This section determines the thickness of a film with (11-20) faces that brings the surface energy of ScCu2N2Cl (P-6m2) to 0.597 J/m² within 0.001 J/m². The calculations use r2SCAN in VASP. Our calculations admit no settings other than 4.8, 6.3, 7.9 and 9.5 Å.

We start the search at 9.5 Å, which gives 0.560 J/m². With the first run at the outermost setting and its value too low, all remaining settings lie on a single side. The calculation therefore continues with 7.9 Å, which yields 0.597 J/m². The result is close enough to the target of 0.597 J/m², so no further run is needed.